Out of 10 crystals that contain lead, the goal is one with a band gap of 0.701 eV, within 0.090 eV. Candidates are calculated one after another with rev-vdW-DF2 in Quantum ESPRESSO 7.5. From earlier calculations we already know the formation energy of each candidate:

| candidate | structure | formation energy (eV/atom) |
|---|---|---|
| SnPb3Br8 | P-6m2 | -0.9895 |
| Pb8Te3Se4S | Pm | -0.4930 |
| GePbBi2 | R3m | 0.2518 |
| TaPbC2 | P3m1 | 0.8460 |
| PbBr2 | CdI2 type | -1.1372 |
| GePb6C5 | P3m1 | 1.3095 |
| CdPbS2 | P-6m2 | -0.3895 |
| CdPbSeS | R3m | -0.5391 |
| GePbI2Br2 | R-3m | -0.8359 |
| CdPbSbCl | P3m1 | -0.1692 |

What helps in picking candidates is that, for crystals that contain lead, earlier results mostly pair a higher formation energy with a smaller band gap.

1. First up is GePbI2Br2, with a band gap of 1.318 eV.
2. Too high. A higher formation energy should help, so CdPbS2 is next, with a formation energy of -0.3895 eV/atom, and it gives 0.000 eV.
3. A linear estimate from the last two results suggests a formation energy of about -0.6269 eV/atom. Among those left, CdPbSeS is closest with -0.5391 eV/atom. Its result is 0.716 eV.

So this crystal is the one, found after three runs.